To find the biaxial strain in the (100) plane at which Ga3SbAs2 (Imm2) has a mean nearest-neighbour distance of 2.436 Å (within 0.002 Å), I did a series of PBEsol runs with VASP 6.6.1. The calculations can only be run at -3, -2, -1 and 0 %.

The first run, at 0 %, gave 2.480 Å. Because stretching a crystal usually moves its atoms apart, a value that is too high tells you which side of the range to search. I therefore went to −2 % and got 2.450 Å. Going by a straight line through the two most recent runs, the target should lie near −2.9 %. I used the nearest available setting, −3 %, which gave 2.437 Å. That falls within the tolerance, so no further runs were needed.